**Choosing the biaxial strain in the (010) plane at which TiTaCo2Ru2 (Imm2) attains a required mean nearest-neighbour distance**

For TiTaCo2Ru2 (Imm2), which biaxial strain in the (010) plane gives a mean nearest-neighbour distance of 2.50 Å, within 0.01 Å? We answer this with calculations in SevenNet, using SevenNet-l3i5. Calculations can be run only at the following settings: -4.5, -3, -1.5 and 0 %.

At 0 %, the starting point, the result is 2.53 Å. The value so far is too high. Since stretching a crystal usually moves its atoms apart, the next setting to try is −1.5 %, which gives 2.50 Å. The result falls within the tolerance, so no further runs are needed. In all, two runs were made.